**Which pressure gives W (bcc) the wanted density**

At which pressure does the density of W (bcc) reach 19.73 g/cm³, within 0.02 g/cm³? We answer this with PBEsol calculations in VASP. For this question, the workflow performs runs at 0, 2.5, 5 and 7.5 GPa and at no intermediate setting.

At 0 GPa, the first calculation yields 19.44 g/cm³.

Because pressure raises the density, a result that is too low points to 5 GPa as the next setting. That run gives 19.73 g/cm³. This value falls within the tolerance, and the search concludes.